The question is this. At which biaxial strain in the (100) plane does the band gap of Nb2O5 (C2/m) reach 2.69 eV, within 0.01 eV? Calculations with r2SCAN+rVV10 in the unnamed code will answer it. Runs are possible at -1.5, -0.75, 0, +0.75 and +1.5 %, and at no other setting.

The search starts at +0.75 %, which gives 2.74 eV. The result lies too high. A single run cannot tell us the direction. A second run at +1.5 % gives 2.77 eV. A straight line through the two latest results suggests about -0.50 %. Since -0.75 % is the nearest setting, we run there. It gives 2.65 eV. A straight line through the last two runs reaches the target at about 0.00 %. The nearest available setting is 0 %. It gives 2.69 eV. This is within the tolerance. No further run is needed.

The table below lists all runs described above, in the order in which they were made.

\begin{tabular}{lr}
\hline
strain (\%) & band gap (eV) \\
\hline
0.75 & 2.74 \\
1.5 & 2.77 \\
-0.75 & 2.65 \\
0 & 2.69 \\
\hline
\end{tabular}